Finding a crystal with a set minimum direct gap among crystals that contain tin

Search over 14 crystals that contain tin for a minimum direct gap of 1.884 eV, to within 0.070 eV. Calculations: LDA in SIESTA, one crystal at a time.

Table of mean nearest-neighbour distances for the candidates, taken from earlier calculations:

```
candidate,structure,mean nearest-neighbour distance (Å)
HfSn2S6,P-3m1,2.56
ScSnSe2I,I-4m2,2.72
SnS2,I-42d,2.43
Mg4SiSnO8,P3m1,1.86
Mg2SnPb2S5,R3m,2.74
SnPbO3,P4mm,2.13
Sn2IF3,Cmcm,2.40
HfSnO4,P4/mmm,2.18
NaSnN,P6_3mc,2.29
CdGe2SnN4,Cm,1.93
SnSiO4,P2_1/c,1.81
ZnSnO2,I4mm,2.07
CdSnSe2,R3m,2.68
MoSn2,P6_222,2.87
```

Earlier results for crystals that contain tin show that those with a larger mean nearest-neighbour distance mostly have a smaller minimum direct gap. Used this to choose the next candidate.

1. The first crystal calculated is NaSnN, giving 1.368 eV.
2. Result below target. Next candidate ZnSnO2, whose mean nearest-neighbour distance of 2.07 Å is smaller. It gives 1.334 eV.
3. ZnSnO2 breaks the rule of thumb, moving away from the target. So the mean nearest-neighbour distance does not settle the matter by itself. Carrying on. Going to a smaller mean nearest-neighbour distance because the value is too low: SnSiO4, mean nearest-neighbour distance 1.81 Å, result 1.932 eV.

This is the crystal sought (target 1.884 eV). Search stopped after three runs.